The target is a uniaxial stress of 4.43 GPa for NiO (P4_2/mmc), within 0.50 GPa. The corresponding strain along [100] under uniaxial stress is located by a sequence of LDA calculations in CP2K 2026.2. Calculations can be carried out only at -2, -1, +1 and +2 %.

The search begins at -2 %, where the value is -5.01 GPa. The current value is too low. It is known that more stretching needs more tensile stress. The search therefore moves to +1 %, which yields 2.39 GPa. The straight line through the two most recent results meets the target at roughly +1.8 %. At +2 %, the nearest setting that can be used, the calculation gives 4.72 GPa. The target, 4.43 GPa, is thus reached within the tolerance after three runs.